### ScCo3B2 (P6/mmm): matching a target lattice parameter c by varying the share of B replaced by C

The question was at which share of B replaced by C the lattice parameter c of ScCo3B2 (P6/mmm) reached 2.894 Å, within 0.002 Å. We answered it with MACE-MPA-0 calculations in MACE. Runs were possible only at 0, 8.33, 16.67 and 25 %.

We started at 25 %. The result was 2.866 Å. The first run had used the setting at one end of the range. Its result was too low. Only settings on one side were left. The next was 8.33 %. It gave 2.893 Å. The result was close enough to the target of 2.894 Å. The search ended after two runs.